### Screening of films that contain gallium for a target surface energy

For 11 films that contain gallium, the surface energy is computed one by one with LDA using CP2K, until a value of 1.03 J/m² within 0.04 J/m² is found.

The table below lists the candidates together with their mean nearest-neighbour distance, as obtained in earlier calculations.

| candidate | crystal structure | film | mean nearest-neighbour distance (Å) |
|---|---|---|---|
| LaGa3Cu(100) | I4mm | 6.4 Å | 2.57 |
| Ga2O3(0001) | R-3c | 9.0 Å | 1.87 |
| GaP(110) | zinc blende | 11.5 Å | 2.32 |
| AlGa4Sb5(100) | Imm2 | 8.7 Å | 2.61 |
| Ga2AsP(11-20) | R3m | 7.8 Å | 2.34 |
| Al2GaAs2P(010) | Imm2 | 17.8 Å | 2.37 |
| Al2GaNi2(11-20) | P3m1 | 8.0 Å | 2.36 |
| GaIn2P3(010) | Imm2 | 12.1 Å | 2.41 |
| AlGaB2N4(11-20) | P3m1 | 4.3 Å | 1.57 |
| GaInSb2(11-20) | P3m1 | 8.9 Å | 2.66 |
| AlGaPN(11-20) | R3m | 5.3 Å | 1.96 |

The choice is guided by earlier results for films that contain gallium, in which the surface energy is mostly lower where the mean nearest-neighbour distance is larger.

The first candidate is AlGaB2N4(11-20), and its surface energy comes out as 1.60 J/m². Since the result is too high, a larger mean nearest-neighbour distance is required. The candidate Ga2O3(0001) (1.87 Å) gives 1.36 J/m². A straight line through the last two results puts the target at a mean nearest-neighbour distance of about 2.28 Å. Of the candidates left, GaP(110) comes nearest, at 2.32 Å. It gives 1.01 J/m². The crystal looked for is thus identified, its result matching the target of 1.03 J/m².